Calculations with MACE-MPA-0 in MACE were used to find the share of Co replaced by Ir that brings the Poisson's ratio of MnCoGe2 (P6/mmm) to 0.2758 within 0.0010. Within this data set, the setting takes the values 0, 33.3, 66.7 and 100 % only.

Starting at 100 %, the calculation gives 0.2847. A value that is too high at the very end of the range leaves only the settings on one side to be tried, and the search accordingly moved to 66.7 %, where the result was 0.2784. The last step went in the right direction but not far enough, so the next run was made further on, at 33.3 %. It gives 0.2716. The target of 0.2758 lies between the results for the neighbouring settings 33.3 % and 66.7 %, but neither is within the tolerance. The closest is 66.7 %, with 0.2784. Linear interpolation between the two results reaches the target at about 54 %.